Among crystals that contain nitrogen: a crystal with a specified minimum direct gap

This brief searches 12 crystals that contain nitrogen for a minimum direct gap of 3.11 eV within 0.30 eV. Candidates are calculated one by one with TPSS in Quantum ESPRESSO. The crystal structures had been relaxed beforehand with PBEsol.

Listed below is the mean atomic mass of each candidate, known beforehand.

| candidate | mean atomic mass (u) |
|---|---|
| BN (zinc blende) | 12.41 |
| Y3Si6N11 (P4bm) | 29.47 |
| KTiCuN2 (P-4m2) | 35.70 |
| CsTiCuN2 (P-4m2) | 54.47 |
| Li4PC2N3 (Amm2) | 12.48 |
| MgSiN2 (I-42d) | 20.10 |
| Al5BN6 (R3) | 19.15 |
| SrMg2N2 (P4mm) | 32.85 |
| ScAl3N4 (P3m1) | 22.74 |
| Zr3Si3N8 (R3) | 33.57 |
| RbTiCuN2 (P-4m2) | 44.98 |
| BN (wurtzite) | 12.41 |

Earlier results for crystals that contain nitrogen show that those with a higher mean atomic mass mostly have a smaller minimum direct gap, which guides the choice.

Candidate one is SrMg2N2: 1.50 eV. Too low, so the search moves to a lower mean atomic mass and takes ScAl3N4, with 22.74 u. The result is 3.15 eV. Close enough to 3.11 eV, so this crystal is the one looked for.